Target: a bulk modulus of 207.0 GPa for Al (fcc), give or take 7.0 GPa. The setting to find is the share of Al replaced by Co. Calculations are done with optB88-vdW in VASP. The available settings are 0, 25, 50, 75 and 100 %. There are no runs at any other setting.

Starting point: 0 %, which gives 69.4 GPa. Too low at an extreme setting means the search can only move one way. The next run uses 25 % and returns 124.4 GPa. Closer, but not there yet. Further in the same direction, at 50 %, we get 181.6 GPa. Right direction, too short a step. So we go on to 100 %, which gives 209.7 GPa. That is close enough to 207.0 GPa, within the tolerance, so the search ends after four runs. For exactly 207.0 GPa, interpolation between runs gives about 95.2 %.